In this exercise, the density of 10 crystals that contain oxygen is calculated one candidate at a time, using r2SCAN in the unnamed code, until one comes within 0.20 g/cm³ of 5.10 g/cm³.

For every candidate, the mean atomic mass is already known and is given in the following table.

| candidate | structure | mean atomic mass (u) |
|---|---|---|
| Al3GaO6 | R3 | 24.67 |
| SnO2 | Cmce | 50.24 |
| CaO | I4mm | 28.04 |
| MgO | C2/m | 20.15 |
| Sr2CuO3 | Immm | 47.80 |
| TiO | P-62m | 31.93 |
| BiClO | P4/nmm | 86.81 |
| Hg4S3O | P-43m | 114.32 |
| SrVO3 | cubic perovskite | 37.31 |
| Ga2O3 | corundum | 37.49 |

Earlier results for crystals that contain oxygen show that those with a higher mean atomic mass mostly have a higher density, and we use this to guide the choice.

1. Our first candidate, Ga2O3, gives 6.46 g/cm³.
2. This is too high, so the next candidate should have a lower mean atomic mass: Al3GaO6, with 24.67 u. It gives 4.67 g/cm³.
3. From a straight line through the two most recent results, we need a mean atomic mass of about 27.75 u. CaO, with 28.04 u, is the closest of the remaining candidates and gives 3.38 g/cm³.
4. The result for CaO moved away from the target, against the rule of thumb, so the mean atomic mass is not all that matters. The search continues. To bring the value up, we pick a crystal with a higher mean atomic mass: SrVO3, at 37.31 u. This gives 5.47 g/cm³.
5. The last two results, joined by a straight line, point to a mean atomic mass near 35.67 u. We therefore try TiO (31.93 u), the nearest remaining candidate, and obtain 5.00 g/cm³.

As this falls within the tolerance, the search ends with this crystal, after five runs in total.